Task: search 10 crystals that contain vanadium for a maximum zone-centre phonon frequency without LO shift of 756.7 cm⁻¹ within 20.0 cm⁻¹, running PET-OMat-S in UPET for one candidate at a time. Start from bulk modulus, known for each candidate from earlier calculations.

| candidate | structure | bulk modulus (GPa) |
|---|---|---|
| VMnSbAs | P3m1 | 67.45 |
| HfVWC2 | R3m | 232.65 |
| V2SiN | P4/mmm | 183.79 |
| NbVAsP | Imm2 | 156.07 |
| Ti2TaVO8 | Pmmm | 203.28 |
| RbYV2O6 | P4/mmm | 166.19 |
| ScVSi4 | F222 | 120.88 |
| VAg8 | I4/mmm | 84.88 |
| Ti2VWO8 | C2/m | 206.51 |
| TiTaVB3 | Imm2 | 220.06 |

Earlier results for crystals that contain vanadium show bulk modulus and maximum zone-centre phonon frequency without LO shift mostly rising together: a higher bulk modulus, a higher maximum zone-centre phonon frequency without LO shift. The next candidate is chosen accordingly.

Candidate 1 is ScVSi4, which gives 443.5 cm⁻¹. The result is below the target, so we move to a higher bulk modulus and take Ti2TaVO8, at 203.28 GPa. Result: 770.7 cm⁻¹. This crystal meets the tolerance and ends the search.